One at a time, 10 crystals that contain zirconium are calculated with MACE-MPA-0 in MACE 0.3.16 until one has a formation energy of -2.3223 eV/atom, within 0.1000 eV/atom.

The mean nearest-neighbour distance of the candidates, taken from earlier calculations, is listed below.

| candidate | mean nearest-neighbour distance (Å) |
|---|---|
| ZrSiGeSnO8 (I-4) | 1.80 |
| Zr2HfGe3O9 (P-3m1) | 2.10 |
| Ba3ZrTiSnO9 (Amm2) | 2.21 |
| ZrRuSi (half-Heusler) | 2.62 |
| ZrNbGe2O6 (Amm2) | 1.96 |
| Zr3GeO8 (P2/m) | 2.03 |
| Zr4O (Pm-3m) | 2.47 |
| Zr2CO (R-3m) | 2.31 |
| Zr2TiMoSi8 (P2) | 2.56 |
| Zr4CN3 (Pmmm) | 2.30 |

Earlier results for crystals that contain zirconium show that those with a larger mean nearest-neighbour distance mostly have a higher formation energy. This guides the choice. For Zr2TiMoSi8, the first candidate, the formation energy is -0.4898 eV/atom. This is more than the target, which points toward a smaller mean nearest-neighbour distance. Zr2HfGe3O9, with 2.10 Å, gives -2.3220 eV/atom. This crystal is the one looked for, found after two runs.